The goal is a volume per atom of 11.49 Å³, to within 0.50 Å³, among 9 crystals that contain indium. Candidates are calculated one after another with PBE in VASP.

The mean atomic mass of each candidate is already known:

| candidate | structure | mean atomic mass (u) |
|---|---|---|
| Y2In3BP6 | Cm | 60 |
| ScGa2InO6 | R3 | 40 |
| Al7In3Co4 | P6_3/mmc | 55 |
| Ga2InAs3 | P6_3mc | 80 |
| Ga2InAsP2 | P4mm | 65 |
| GaInN2 | F-43m | 53 |
| La11In9Co4 | Cmmm | 117 |
| Cr6InP4 | P-6m2 | 50 |
| Nd5Mg2In2Ni2 | Pbam | 102 |

In earlier results for crystals that contain indium, mean atomic masses and volumes per atom mostly rise together: a higher mean atomic mass, a larger volume per atom. The selection follows this trend.

First run: GaInN2, giving 13.92 Å³. The result is above the target. We move to a lower mean atomic mass and take ScGa2InO6 (40 u), which gives 11.34 Å³. It meets the target 11.49 Å³, and the search ends with this crystal.